## Tuning the band gap of Si2CN4 (Aea2) by thickness of a film with (100) faces

To determine the thickness of a film with (100) faces that gives Si2CN4 (Aea2) a band gap of 3.735 eV (within 0.003 eV), I performed calculations with PBE in VASP 6.6.1. Calculations are available only at the following settings: 5.5, 8.3, 11.1 and 13.8 Å.

The first run, at 5.5 Å, gives 3.545 eV.
I began at one end of the range of settings, and the result there was too low. All remaining candidates lie on the opposite side, so the second run uses 8.3 Å. It gives 3.632 eV.
I continued in the same direction, to 13.8 Å, since the previous step had not gone far enough. The result there is 3.742 eV.
The results at 8.3 Å and 13.8 Å fall on either side of the target. A run at 11.1 Å, between them, gives 3.734 eV.
With this result inside the tolerance, no further runs are needed. The search took four runs.